## A screen of films with (11-20) faces that contain nitrogen for a chosen band gap

This search asks which of 13 films with (11-20) faces that contain nitrogen reaches a band gap of 0.679 eV, within 0.090 eV. The band gap is computed for a single candidate at each step, with r2SCAN in VASP. Here is the mean nearest-neighbour distance of each candidate, as found in earlier calculations.

| candidate | crystal structure | film | mean nearest-neighbour distance (Å) |
|---|---|---|---|
| ScGaN2(11-20) | P3m1 | 10.1 Å | 1.951 |
| GdInN2(11-20) | R-3m | 3.5 Å | 2.144 |
| Ta2CN(11-20) | P3m1 | 4.8 Å | 2.019 |
| TaN(11-20) | WC type | 4.4 Å | 2.114 |
| ZnSiN2(11-20) | P3m1 | 9.1 Å | 1.758 |
| GaInN2(11-20) | R-3m | 4.7 Å | 2.136 |
| MgReN2(11-20) | P6_3/mmc | 7.2 Å | 2.043 |
| WN(11-20) | WC type | 5.7 Å | 2.106 |
| MgGeN2(11-20) | R3m | 8.0 Å | 1.853 |
| CaCN2(11-20) | R-3m | 7.4 Å | 1.514 |
| Al2GaN3(11-20) | P-3m1 | 7.3 Å | 1.962 |
| Zr2Ti2C3N(11-20) | R-3m | 7.9 Å | 2.136 |
| NaTaN2(11-20) | R-3m | 4.7 Å | 2.126 |

We let earlier results for films with (11-20) faces that contain nitrogen guide the choice. In those, the ones with a larger mean nearest-neighbour distance mostly have a smaller band gap. For ZnSiN2(11-20), the first candidate, we obtain 1.403 eV. With the result above the target, the next choice is MgGeN2(11-20), which has a larger mean nearest-neighbour distance of 1.853 Å. Its result is 1.015 eV. Drawing a straight line through the two latest results suggests a mean nearest-neighbour distance of about 1.935 Å. The closest remaining candidate is ScGaN2(11-20) (1.951 Å), which gives 2.262 eV. With ScGaN2(11-20), the result went the wrong way, so the mean nearest-neighbour distance clearly is not the whole story. We keep searching. With the result above the target, the next choice is GdInN2(11-20), which has a larger mean nearest-neighbour distance of 2.144 Å. Its result is 0.493 eV. A straight line through the last two results puts the target at a mean nearest-neighbour distance of about 2.124 Å. Of the crystals left, NaTaN2(11-20) comes nearest, at 2.126 Å, and gives 0.715 eV. NaTaN2(11-20) meets the target with 0.715 eV, after five runs.